**Finding the strain along [001] under uniaxial stress that gives LaGaO3 (Imma) the wanted density**

My target is a density of 7.014 g/cm³ for LaGaO3 (Imma), with a tolerance of 0.004 g/cm³. I vary the strain along [001] under uniaxial stress and calculate each setting with PBE+D3 in CP2K 2026.2. I have set up calculations at -1.5, -0.75, 0, +0.75 and +1.5 % only. Settings between these values are not possible.

My first calculation was at 0 %. The result is 7.033 g/cm³.

The value so far was too high. Since stretching a crystal usually lowers its density, I moved to +1.5 %, on the side this points to, and obtained 6.990 g/cm³.

Fitting a line to the last two runs puts the target at about +0.66 %, so I went to +0.75 % as the nearest setting. It gives 7.012 g/cm³.

That is close enough to the target of 7.014 g/cm³, and the search ends here.